## Crystals that contain gallium screened for a target band gap

We search 10 crystals that contain gallium for one whose band gap equals 0.7 eV within 0.1 eV. Each candidate requires a calculation with PBEsol+D3, carried out in GPAW. All structures were first relaxed with PBE, and the calculations were then performed on them. The table below lists the candidates together with their mean atomic mass, which is already known.

| candidate | structure | mean atomic mass (u) |
|---|---|---|
| GaP | zinc blende | 50.3 |
| GaIn2As3 | P3m1 | 87.4 |
| GaIn2P3 | P3m1 | 65.4 |
| GaIn2N3 | P3m1 | 56.9 |
| GaAlAs2 | P3m1 | 61.6 |
| GaInSbAs | Pmm2 | 95.3 |
| Ga3InO6 | Cm | 42.0 |
| GaIn2Sb3 | P3m1 | 110.8 |
| Al2Ga2P3N | Cm | 37.5 |
| GaInO3 | R-3 | 46.5 |

Earlier results for crystals that contain gallium show that those with a higher mean atomic mass mostly have a smaller band gap. This guides the choice of the next candidate.

The first candidate is GaIn2Sb3, and its band gap comes out as 0.0 eV.

Since the value lies below the target, GaIn2As3 follows, with its lower mean atomic mass of 87.4 u. It yields 0.0 eV.

The result falls short of the target. The next candidate therefore has a lower mean atomic mass: GaAlAs2 (61.6 u), which gives 0.6 eV.

This agrees with the target of 0.7 eV within the tolerance, which identifies the crystal sought after three runs.